The pressure at which Sc2AlGaO6 (R3) reaches the wanted band gap

You wanted to know what pressure brings the band gap of Sc2AlGaO6 (R3) to 4.887 eV, give or take 0.008 eV. I ran PBEsol calculations in Quantum ESPRESSO 7.5 to find out. The calculations can only be run at 0, 2.5, 5, 7.5 and 10 GPa.

A first calculation at 0 GPa came out at 4.785 eV. The opening run took the setting at one limit of the range and fell short. Every remaining candidate therefore lay on one side, and 5 GPa came next, giving 4.916 eV. As the target is bracketed by the runs at 0 GPa and 5 GPa, I chose a point in between, 2.5 GPa, which gave 4.891 eV. That falls within the tolerance, so no further runs were needed.